Search log for InAuI4 (C2/m): which pressure gives a density of 7.52 g/cm³, with a tolerance of 0.05 g/cm³? Each point is a PBE+D3(BJ) calculation in VASP. Available settings for the runs: 0, 1, 2, 3 and 4 GPa, and no others.

At 0 GPa, the first calculation returns 6.50 g/cm³. With the value too low and the fact that pressure raises the density, 2 GPa is the next setting to run. It yields 7.09 g/cm³. From the last two runs, a linear estimate gives roughly 3.5 GPa. The closest setting that can be run is 3 GPa, and it yields 7.29 g/cm³. The target should fall at about 4.1 GPa, going by a straight line through the last two runs. 4 GPa is the nearest available choice and gives 7.49 g/cm³. That is within tolerance, so the search stops here.